This section finds the share of O replaced by Se at which Na2O (antifluorite) has a volume per atom of 13.9 Å³, within 0.6 Å³. The runs use PBEsol in Quantum ESPRESSO 7.5. The available runs are limited to 0, 25, 75 and 100 %.

Starting at 100 %, the value is 26.0 Å³. Too high a result at the end of the range leaves only one direction open. The first run gave such a result. The next run therefore uses 25 %. It yields 17.0 Å³. The last step went the right way, but not far enough. The next run is at 0 %, further on. It gives 14.2 Å³. This meets the target of 13.9 Å³ within the tolerance. The search is complete.